Goal: find the biaxial strain in the (001) plane at which the in-plane stress of Co5NiPd (Cm) is 1.27 GPa, give or take 0.30 GPa. The calculations are done with EAM in LAMMPS. The available settings are -2, -1, +1 and +2 %, and no others can be run.

At +2 %, the first calculation gives 2.52 GPa.

The value so far is too high. Since more stretching needs more tensile stress, the next setting to try is +1 %, and it gives 1.47 GPa.

With that, the result is inside the tolerance and no further runs are needed.